The task is to locate the biaxial strain in the (010) plane at which Nb2W5 (C2/m) reaches a density of 15.803 g/cm³, with a tolerance of 0.010 g/cm³. Calculations were done with PBE in SIESTA 5.4.2. Runs are available only at -1.5, -1, -0.5 and 0 %.

The first run, at 0 %, gives 15.717 g/cm³. So far the value is too low, and stretching a crystal usually lowers its density. On that basis -1 % is next. Outcome: 15.889 g/cm³. The next setting comes from a straight line through the last two runs, which hits the target at roughly -0.50 %. Nearest available is -0.5 %, with 15.802 g/cm³. That is within tolerance of the target, so the search stops here.